Finding one of the crystals of space group I-42m that contain sulfur with the wanted longitudinal speed of sound

We set out to find which of 9 crystals of space group I-42m that contain sulfur has a longitudinal speed of sound of 5.79 km/s, within 0.09 km/s, calculating the longitudinal speed of sound with PBEsol in the unnamed code for one candidate at a time. As a starting point, the volume per atom of each candidate, obtained in earlier calculations, is given in the table below.

```
candidate  volume per atom (Å³)
Mg2AlAgS4                 21.61
Be2GaCuS4                 16.13
ZnCu2GeS4                 18.18
Be2AlCuS4                 16.06
Zn2GaAgS4                 20.06
GaCd2AgS4                 22.79
MgAg2SnS4                 23.25
Zn4TeSe2S                 22.77
Be2InCuS4                 17.24
```

Within crystals of space group I-42m that contain sulfur, earlier results show the volume per atom and the longitudinal speed of sound moving in opposite directions for the most part, with a larger volume per atom mostly meaning a lower longitudinal speed of sound, and this informed the order of the search.

For MgAg2SnS4, the first candidate, the longitudinal speed of sound turned out to be 4.31 km/s. With the value below the target, we moved to Zn2GaAgS4, whose volume per atom of 20.06 Å³ is smaller, and found 5.03 km/s. Following a straight line through the previous two results, we looked for a volume per atom near 16.69 Å³. The best match left was Be2InCuS4, with 17.24 Å³, and it gave 6.00 km/s. Drawing a straight line through the two most recent results points to a volume per atom of roughly 17.85 Å³. Among the candidates left, ZnCu2GeS4 lies closest, at 18.18 Å³, and its calculation returned 5.46 km/s. No crystal matching the target of 5.79 km/s was found. According to the rule that steered the search and the values computed so far, the wanted crystal would have a volume per atom somewhere between 17.24 Å³ and 18.18 Å³, and the untried candidates all lie outside this window. The result closest to it was Be2InCuS4's, at 6.00 km/s, after four runs in all.